This search covers 9 films with (11-20) faces that contain tellurium, and the aim is an electron affinity of 4.24 eV within 0.05 eV. Candidates are calculated one by one with HSEsol in VASP. Relaxation of the crystal structures had been done beforehand with PBE. From earlier calculations, the band gaps of the candidates are as follows.

```
candidate          crystal structure    film  band gap (eV)
Ge2SnTeSe2(11-20)               P3m1   6.2 Å            1.0
GeTe(11-20)                      R3m  10.6 Å            1.0
NaAuTe(11-20)               P6_3/mmc   9.4 Å            2.8
HgZnTe2(11-20)                  P3m1   9.0 Å            1.8
Pb2TeSe(11-20)                  R-3m   9.0 Å            1.5
ZnTe(11-20)                 wurtzite   8.7 Å            2.8
GeSn2Te2Se(11-20)               P3m1   8.7 Å            1.1
Cd2TeSe(11-20)                  P3m1   9.1 Å            2.2
ZnCdTe2(11-20)                  P3m1   4.5 Å            3.2
```

The choice draws on earlier results for films with (11-20) faces that contain tellurium: those with a larger band gap mostly show a smaller electron affinity.

A first calculation, for GeSn2Te2Se(11-20), yields an electron affinity of 4.04 eV. With the result too low, Ge2SnTeSe2(11-20) is chosen for its smaller band gap of 1.0 eV. It yields 4.24 eV. Thus the crystal being looked for is found after two runs.